## Matching a target effective electron mass within crystals of space group R-3m that contain nitrogen

This search covers 9 crystals of space group R-3m that contain nitrogen. The target effective electron mass is 0.586 mₑ, within 0.020 mₑ. Candidates are calculated one after the other with PBEsol in VASP. Known values of minimum direct gap from earlier calculations are given in the table for each candidate.

| candidate | minimum direct gap (eV) |
|---|---|
| Sc2GaInN4 | 2.2 |
| TaAgN2 | 1.4 |
| HfGe5N8 | 1.0 |
| Sc2InB2N5 | 1.1 |
| SrCN2 | 4.2 |
| Zr3Si3N8 | 1.5 |
| YIn4N5 | 0.5 |
| Zr3Sn3N8 | 1.8 |
| Zr3Ge3N8 | 1.5 |

Earlier results for crystals of space group R-3m that contain nitrogen show a trend. Those with a larger minimum direct gap mostly have a larger effective electron mass. This guides the choice of candidates. The first candidate, Zr3Ge3N8, gives 0.539 mₑ. The last result is too low, so the search moves to a larger minimum direct gap. Zr3Sn3N8 (1.8 eV) gives 0.526 mₑ. The result for Zr3Sn3N8 moved away from the target. This goes against the rule of thumb. So the minimum direct gap is not all that counts. The search goes on. Since the value is too low, the next crystal needs a larger minimum direct gap. Sc2GaInN4 has a minimum direct gap of 2.2 eV. Its calculated value is 0.590 mₑ. This is the crystal we were looking for. No further candidate is needed.